This record asks which of 15 crystals that contain gallium has a volume per atom of 26.4 Å³, to within 0.6 Å³. The volume per atom is calculated for one candidate at a time with PET-OMat-S in UPET. The candidates and their previously known mean atomic mass are listed here.

| candidate | structure | mean atomic mass (u) |
|---|---|---|
| Ga3CoN | R3m | 56.4 |
| GaCd2CuSe4 | I-42m | 84.2 |
| Ga2In3As2P3 | Imm2 | 72.7 |
| AlGaAsN | Pmc2_1 | 46.4 |
| LaSmCrGa6 | F-43m | 84.4 |
| AlGaInBiSb4 | Aem2 | 113.4 |
| VGaSnC | P3m1 | 62.8 |
| Al2GaInO6 | R3 | 33.5 |
| Mn2GaAgSe4 | I-42m | 75.4 |
| AlGa2In2As2P3 | Cm | 63.9 |
| Nb3Cr3Ga2 | Pmm2 | 71.8 |
| BaZrGa2O6 | P4/mmm | 46.4 |
| AlGa2AsP2 | I-4m2 | 50.5 |
| Al2Ga2AsP3 | Amm2 | 45.2 |
| Al2GaN3 | C222 | 27.6 |

Earlier work on crystals that contain gallium suggests that their mean atomic masses and volumes per atom mostly rise together, a higher mean atomic mass going with a larger volume per atom. That guided the selection here.

First candidate: AlGaInBiSb4, 35.3 Å³. As the result exceeds the target, the next candidate has a lower mean atomic mass. GaCd2CuSe4 (84.2 u) yields 26.1 Å³. Target reached: GaCd2CuSe4 gives 26.1 Å³, after two runs in total.